The in-plane stress of Fe3Co4Pd (Pm) as a function of the biaxial strain in the (001) plane

We determine, through calculations with PBEsol in VASP, the biaxial strain in the (001) plane at which the in-plane stress of Fe3Co4Pd (Pm) equals −2.0 GPa within 0.2 GPa. Because the runs could be performed only at -1.5, -0.75, +0.75 and +1.5 %, the search for the wanted value is restricted to these settings.

A first calculation at +1.5 % gives 2.2 GPa. The value so far was too high. Because more stretching needs more tensile stress, the next run used −0.75 %, which gave −1.1 GPa.

A linear estimate from the last two runs points to about −1.36 %, so we run at −1.5 %, the closest available setting, and obtain −2.1 GPa. The value is therefore acceptable, and the search concludes after three runs in total.